### Search over biaxial strain in the (0001) plane for a given electron mean free path at 300 K of WC (WC type)

The question addressed here is which biaxial strain in the (0001) plane gives WC (WC type) an electron mean free path at 300 K of 22.9 nm, to within 0.3 nm. Runs are carried out with r2SCAN in the unnamed code. Calculations can be run only at the following settings: 0, +1, +2 and +3 %.

At +2 %, the starting point, the result is 20.8 nm. Since the result falls short of the target and one run alone cannot indicate the direction, a second run at +1 % is made. This gives 22.9 nm. The result is within tolerance, which concludes the search.